Setting the volume per atom of In8CuAg3 (C222) by means of the biaxial strain in the (001) plane

At what biaxial strain in the (001) plane does the volume per atom of In8CuAg3 (C222) come to 21.2 Å³, within 0.1 Å³? Calculations with r2SCAN in VASP 6.6.1 provide the answer. Only a fixed set of settings could be run, namely -4.5, -3, -1.5 and 0 %.

At -4.5 %, the first calculation yielded 20.5 Å³. The last result was too low, and because stretching a crystal usually gives it more volume, the following run used -3 %. It returned 20.8 Å³. A linear estimate from the last two results puts the target near -1.0 %. I used the closest available setting, -1.5 %, which gave 21.2 Å³. This falls within the tolerance, and the search was complete.